## TaB2 (P6/mmm): Young's modulus against share of Ta replaced by V

For TaB2 (P6/mmm), the Young's modulus depends on the share of Ta replaced by V. This search finds the share of Ta replaced by V that gives a Young's modulus of 537 GPa, within 4 GPa. The calculations are done with PBEsol in VASP. Runs are possible only at the following settings: 0, 33.3, 66.7 and 100 %.

The first run is at 0 %. It gives 520 GPa. An extreme setting was used first. Its result is too low. This leaves the settings on one side only. The workflow selects 66.7 % from them and obtains 555 GPa. The last two results define a straight line. This line meets the target at about 32 %. The next run uses the nearest setting, 33.3 %, and gives 537 GPa. The result matches the target of 537 GPa within the tolerance. No further runs are needed.